At which pressure does the lattice parameter a of Ga2In4Sb3As3 (Amm2) reach 16.1790 Å, within 0.0300 Å? PBEsol calculations in VASP are used to find out. No settings other than 0, 1.5, 3, 4.5 and 6 GPa can be run.

The first run, at 0 GPa, gives 16.3712 Å. Because pressure usually shortens the lattice parameters, a value that is too high points to 3 GPa as the next setting. That run gives 16.0267 Å.

By a linear estimate, the target lies at about 1.7 GPa. The next run uses 1.5 GPa, the nearest available, and gives 16.1844 Å. This is within the tolerance, so the search ends after three runs.